Target: a band gap of 1.2 eV, within 0.1 eV. Candidates: 10 crystals of space group R3m that contain nitrogen. Each is calculated in turn with WC in FLEUR. Structures had been relaxed with PBEsol before these calculations.

Known mean atomic mass of the candidates:

| candidate | mean atomic mass (u) |
|---|---|
| ScInN2 | 46.9 |
| ZrTaCN | 74.5 |
| YAl2InN4 | 39.2 |
| YSc3InN5 | 40.9 |
| TiCrCN | 31.5 |
| VWN | 82.9 |
| ScAlN2 | 25.0 |
| HfTiSiN | 67.1 |
| ScGaN2 | 35.7 |
| InBN2 | 38.4 |

Among crystals of space group R3m that contain nitrogen, a higher mean atomic mass has mostly gone with a smaller band gap in earlier results. The choice follows this trend.

For ScAlN2, the first candidate, the band gap comes out as 3.0 eV. That is too high, so the next candidate has a higher mean atomic mass: HfTiSiN, at 67.1 u. It gives 0.0 eV. A straight line through the last two results puts the target at a mean atomic mass of about 50.3 u. ScInN2 comes nearest among those left, at 46.9 u, and gives 1.3 eV. This is the crystal that was looked for, so the search ends.